# Dependence of the mean nearest-neighbour distance of GaBAs2 (P3m1) on the thickness of a film with (11-20) faces

The question is at which thickness of a film with (11-20) faces the mean nearest-neighbour distance of GaBAs2 (P3m1) reaches 2.1552 Å, within 0.0020 Å. Calculations with PBE in GPAW provide the answer. Calculations are available only at 3.7, 5.6, 7.4 and 9.3 Å, so the search is confined to these settings.

Starting at 9.3 Å, the calculation gives 2.2031 Å.

With the first run placed at one end of the range of settings and its result too high, the remaining candidates all lay on one side, and the following run, at 5.6 Å, gave 2.1776 Å.

Since the change was in the right direction but too small, a run at 3.7 Å follows, which gives 2.1552 Å.

This lies within the tolerance, and the search ended there.